### Finding a crystal with a target longitudinal speed of sound among crystals that contain sulfur

The aim was to find, among 8 crystals that contain sulfur, a crystal whose longitudinal speed of sound is 7.8 km/s to within 0.1 km/s. Each candidate was calculated separately using SOGGA in VASP.

Below, the candidates are listed with their mean atomic mass, known in advance.

| candidate | mean atomic mass (u) |
|---|---|
| Hg2SeS (Cm) | 128.05 |
| Al4SeC2S (I-4) | 30.37 |
| HgS (wurtzite) | 116.33 |
| W2S5O (I4/mmm) | 68.00 |
| Lu4SeS3 (Pm-3m) | 109.38 |
| MgZn2SeS2 (I-4m2) | 49.69 |
| Zn2BeSeS2 (I-4m2) | 47.14 |
| In4SeC2S (I-4) | 74.29 |

The choice of the next candidate is guided by earlier results for crystals that contain sulfur, in which a higher mean atomic mass mostly coincided with a lower longitudinal speed of sound.

The first candidate is W2S5O, with a calculated longitudinal speed of sound of 6.0 km/s. That is too low, so the next candidate should have a lower mean atomic mass: Al4SeC2S, at 30.37 u. It gave 7.8 km/s. The result agrees with 7.8 km/s, which identifies this crystal as the one sought.